At which pressure does the volume per atom of Mg2ZnSnO4 (I4mm) reach 11.61 Å³, within 0.03 Å³? Calculations with PBEsol in VASP are used to find out. Runs can be done only at 0, 2, 4 and 6 GPa, and at no other settings.

The first run, at 6 GPa, gives 11.00 Å³. The current value is too low. It is known that pressure lowers the volume per atom, so 4 GPa is the sensible next setting. It gives 11.18 Å³. Drawing a straight line through the last two results puts the target near -0.8 GPa. We run the nearest available setting, 0 GPa, and get 11.62 Å³. That is within tolerance of the target, so the search stops here after three runs.